## Progress report: searching crystals of three elements for a chosen elastic constant C44

Among 11 crystals of three elements, we want one with an elastic constant C44 of 17.4 GPa, accepting a deviation of up to 3.0 GPa. The candidates are run one by one with PBEsol in VASP 6.6.1.

We start from the volume per atom of each candidate, which earlier calculations provide:

| candidate | structure | volume per atom (Å³) |
|---|---|---|
| GaCu3N | Pm-3m | 12.053 |
| GaInO3 | R3c | 11.062 |
| La2I3Br3 | P-6 | 33.704 |
| HfSiTe | P4/nmm | 20.942 |
| Zn2HgTe3 | P3m1 | 30.079 |
| GaBAs2 | R3m | 17.990 |
| ThSeO | P4/nmm | 18.639 |
| LiAl2Rh | Heusler | 13.379 |
| CdPb3Te4 | R-3m | 31.700 |
| HfGeO4 | P-42_1m | 10.877 |
| BPSe4 | I-4 | 22.323 |

Within crystals of three elements, earlier results link a larger volume per atom to a lower elastic constant C44 in most cases. This relation shapes the choice of candidates.

The search begins with GaBAs2, with an elastic constant C44 of 58.4 GPa.

The target lies lower, so we went to a crystal with a larger volume per atom: Zn2HgTe3, at 30.079 Å³, which gives 17.3 GPa.

This is within the tolerance, so this crystal is the one sought.